The study searches 9 crystals that contain sulfur for one with an effective electron mass of 0.106 mₑ, within 0.020 mₑ. We compute the effective electron mass for one candidate after another, using PW91 in VASP 6.6.1.

Earlier calculations give the minimum direct gap of each candidate, as the table lists.

| candidate | structure | minimum direct gap (eV) |
|---|---|---|
| Zn3TeSeS | P3m1 | 0.33 |
| Mg2Zn4Se5S | P3m1 | 1.47 |
| Li2TaNbS6 | R3 | 0.96 |
| Cs2Ga2SO3 | R-3m | 1.92 |
| LiBS2 | R3m | 1.14 |
| Zn2CdHgS4 | P3m1 | 0.61 |
| SrAl2B2S7 | R32 | 2.47 |
| Cs2Sc2SO3 | R-3m | 3.01 |
| Zn6Te2Se3S | P3m1 | 0.33 |

Earlier results for crystals that contain sulfur show that those with a larger minimum direct gap mostly have a larger effective electron mass. This guides the choice of candidates. Li2TaNbS6 comes first and gives 0.575 mₑ. The result exceeds the target. We therefore pick Zn3TeSeS, whose minimum direct gap is smaller at 0.33 eV, and obtain 0.094 mₑ. With this result the search finds its crystal and stops after two runs.